This protocol describes a search for the strain along [001] under uniaxial stress at which the volume per atom of Zr3As4 (I-43d) equals 18.774 Å³ within 0.010 Å³. All runs use PBEsol in VASP 6.6.1. Keep in mind that calculations are possible at -2.4, -1.6, -0.8 and 0 % and at no other settings.

We start at 0 % and obtain 18.851 Å³. Known from physics: stretching a crystal usually gives it more volume. With the current value too high, the search moves to −1.6 % and obtains 18.707 Å³. The last two runs, joined by a straight line, point to roughly −0.86 %. At −0.8 %, the nearest setting available, the result is 18.776 Å³. This lies within the tolerance around the target of 18.774 Å³, so the search ends after three runs.